Here the question is at which biaxial strain in the (100) plane the in-plane stress of Ga2InN3 (Cm) comes to 2.989 GPa (within 0.700 GPa). Calculations with PBE in VASP 6.6.1 provide the answer. Runs are available at -2, -1, +1 and +2 % and at no other settings.

Beginning at -2 %, we find -7.259 GPa. The value so far is too low. Since more stretching needs more tensile stress, the next run moved to -1 %, which gave -3.511 GPa. A straight line through the last two runs reaches the target at about +0.7 %. The nearest available setting is +1 %, which gives 3.263 GPa. That result lies within the tolerance, and no further runs were needed. The search took three runs in total.